Calculations with PBEsol, run in VASP, can tell us at which share of Te replaced by Se the lattice parameter a of PdTe2 (CdI2 type) comes to 3.7565 Å, within a tolerance of 0.0100 Å. It helps to keep in mind that the calculations cover just 0, 37.5, 50, 87.5 and 100 %, and nothing beyond these settings.

At 0 %, the starting point, the result is 4.0343 Å.
The first run already used a setting at one end of the available range, and its result came out too high. That leaves only settings on one side to try, so the next run uses 37.5 %. It gives 3.9321 Å.
The direction was right and the step too small. At 50 %, further along, the result is 3.8988 Å.
That was a move in the right direction, though it fell short. Going further, to 100 %, gives 3.7524 Å.
This result is within the tolerance, which brings the search to an end.
An interpolation between the runs suggests that the value would be exactly 3.7565 Å at about 98.6 %.

A summary of all these runs, in the order in which they were made, is given in the table.

```
share replaced (%)   a (Å)
0                   4.0343
37.5                3.9321
50                  3.8988
100                 3.7524
```